The aim is to find the biaxial strain in the (11-20) plane for which Zn2SiSnO6 (R3) has a density of 6.02 g/cm³, with a tolerance of 0.01 g/cm³. Each run is a calculation with PBEsol in VASP 6.6.1. Results can be looked up for the settings 0, +1.2, +2.4 and +3.6 %, but not for any intermediate setting.

The search begins with a run at 0 %. The result is 6.28 g/cm³.

Given that the value is too high and that stretching a crystal usually lowers its density, the appropriate next setting is +1.2 %. It yields 6.19 g/cm³.

From a linear estimate based on the last two runs, the target should lie at about +3.5 %. Running at +3.6 %, the closest available setting, gives 6.02 g/cm³.

The run at +3.6 % gives 6.02 g/cm³ and meets the target of 6.02 g/cm³. In total we needed three runs.